The question is this. At what biaxial strain in the (0001) plane does the mean nearest-neighbour distance of Ga5As2P3 (R3m) reach 2.3732 Å, within 0.0010 Å? We answer it with PET-MAD-S 1.6 calculations in UPET. Runs are only possible at -2.25, -1.5, -0.75 and 0 %.

A first calculation at 0 % gives 2.3809 Å. So far the value is too high. Since stretching a crystal usually moves its atoms apart, the search moves to −0.75 %. The result is 2.3755 Å. The change was in the right direction but too small. At −2.25 %, further along, we get 2.3597 Å. Since the target falls between the values at −2.25 % and −0.75 %, we pick −1.5 % next. It yields 2.3697 Å. No setting meets the target. The settings −1.5 % and −0.75 % are neighbours, and 2.3732 Å falls between their results. Both miss the tolerance. The nearer is −0.75 %, with 2.3755 Å. Linear interpolation puts the target at roughly −1.05 %.